**Finding the strain along [111] under uniaxial stress at which CdS (zinc blende) reaches a target volume per atom**

We want the strain along [111] under uniaxial stress at which CdS (zinc blende) has a volume per atom of 25.993 Å³. A tolerance of 0.020 Å³ is allowed. The runs use PBE in GPAW. Runs are possible only at -1, 0, +1 and +2 %.

We start at 0 %. The result is 25.881 Å³. The current result is too low. We know that stretching a crystal usually gives it more volume. So we move to +2 %. The result there is 26.096 Å³. From the last two runs, a linear estimate gives about +1.0 %. The closest setting we can use is +1 %. This gives 25.988 Å³. The tolerance is met, and no further run is needed.